The task is to find the pressure at which the effective electron mass of CsKMgSe2 (P-4m2) reaches 0.33 mₑ, within 0.01 mₑ. This is answered by calculations with PBEsol in GPAW. Only the settings 0, 1.5, 3 and 4.5 GPa are available for the runs.

Starting at 4.5 GPa, the calculation gives 0.40 mₑ. The first run, at the extreme setting, gave a value that was too high, which leaves only one direction open. The run at 3 GPa comes next and yields 0.38 mₑ. A straight line through the last two runs reaches the target at about -0.7 GPa. The nearest available setting is 0 GPa, which gives 0.29 mₑ. Taking the last two runs and assuming a straight line, the target is expected near 1.3 GPa. The nearest possible setting is 1.5 GPa, and it gives 0.33 mₑ. This lies within the tolerance of the target value, and no further runs are needed.

The table below summarises every run described so far, arranged in the order of execution.

```
pressure (GPa)  electron mass (mₑ)
4.5                           0.40
3                             0.38
0                             0.29
1.5                           0.33
```